I look for the share of Mg replaced by Cu that gives SrMg2N2 (P4mm) a lattice parameter c of 5.7200 Å, within 0.0020 Å. Method: r2SCAN, run in VASP. Only 0, 8.33, 12.5 and 25 % can be computed, so I stay with those.

I begin with 8.33 % and get 5.7096 Å. The result is too low. With only one point I do not know which way to move, so I run 25 %: 5.6893 Å. The step went the wrong way. At 0 %, on the other side, I get 5.7209 Å. That is within the tolerance, so I stop here.